To find which of 10 crystals of space group Pm came to a minimum direct gap of 1.22 eV, within 0.03 eV, candidates were calculated singly in GPAW with r2SCAN. Structural relaxation had been done beforehand with rev-vdW-DF2. Each candidate's mean atomic mass had been known before the search and is given here.

| candidate | mean atomic mass (u) |
|---|---|
| W2Mo2Te6SeS | 120 |
| WSiBi2O8 | 63 |
| Pb4Te2SeS | 149 |
| Mo4Te7Se | 113 |
| Ge4SeS3 | 58 |
| Ge4Se3S | 70 |
| Ge5Sn3Se5S3 | 76 |
| Ge3SnTeSe3 | 88 |
| Mg2CdSnO4 | 43 |
| Mo4Se7S | 81 |

The search was guided by a trend seen earlier for crystals of space group Pm: where the mean atomic mass was higher, the minimum direct gap was mostly smaller.

For the first candidate, Ge3SnTeSe3, the result was 0.70 eV. A candidate with a lower mean atomic mass was needed because the result was too low. Ge4SeS3, with 58 u, gave 1.35 eV. The straight line through the last two points reached the target at a mean atomic mass near 64 u. The next candidate was therefore WSiBi2O8, whose mean atomic mass is 63 u. It gave 2.14 eV. Contrary to the rule of thumb, WSiBi2O8 gave a value further from the target. The mean atomic mass alone did not decide the outcome. A candidate with a higher mean atomic mass was needed because the result was too high. Mo4Se7S, with 81 u, gave 1.23 eV. This crystal matched the target of 1.22 eV, and the search was ended after four runs.